## Finding the biaxial strain in the (001) plane at which Ti2BrN (Pmm2) reaches a given density

Our task is to locate the biaxial strain in the (001) plane that brings the density of Ti2BrN (Pmm2) to 5.33 g/cm³, within 0.01 g/cm³, by means of MACE-MPA-0 calculations in MACE 0.3.16. Calculations are available only at the following settings: -0.75, 0, +0.75 and +1.5 %.

We begin at 0 %, which yields 5.47 g/cm³. As the value found so far is too high and stretching a crystal usually lowers its density, the search continues with +1.5 %. The result at this setting is 5.34 g/cm³. The result therefore meets the target within the tolerance. In total, two runs were needed.